Using rigid-ion Morse in LAMMPS 22 Jul 2025, we determine the biaxial strain in the (010) plane at which Sr3ZrSn2O9 (Cmmm) attains a volume per atom of 13.971 Å³, to within 0.040 Å³. We compute this quantity only at -2, -1, 0, +1 and +2 %.

The search begins at 0 %, which yields 13.781 Å³. So far the value is too low. The known trend that stretching a crystal usually gives it more volume points toward +1 %, and the run there produces 13.961 Å³. This result lies within the tolerance, and the search ends.